### Searching over biaxial strain in the (100) plane for a target volume per atom in In4Te2SeS (Cm)

I looked for the biaxial strain in the (100) plane at which In4Te2SeS (Cm) has a volume per atom of 30.840 Å³, allowing 0.040 Å³ either way, and used PBE in VASP for every run. Runs can be done at -2.25, -1.5, -0.75 and 0 % and at no other setting.

At -2.25 %, the first run gave 30.379 Å³. The current value is too low. Stretching a crystal usually gives it more volume, so I chose -1.5 % as the next setting. It gave 30.616 Å³. The last two runs put the target at about -0.79 % on a straight line. At -0.75 %, the nearest available setting, I got 30.845 Å³. Since this lies within the tolerance, no further runs were needed. The search took three runs in total.